## Search over pressure for a target lattice parameter c of KLaHf2O6 (Amm2)

The target was a lattice parameter c of 5.73 Å for KLaHf2O6 (Amm2), with a tolerance of 0.01 Å, and the setting to find was the pressure. All runs used PBEsol in VASP. I was limited to runs at 0, 2.5, 5 and 7.5 GPa, so no intermediate settings were tried.

At 0 GPa, the first result was 5.77 Å.

With the result too high, I used the fact that pressure usually shortens the lattice parameters to pick the side of the next step. 2.5 GPa gave 5.73 Å.

With that run inside the tolerance, the search was complete after two runs.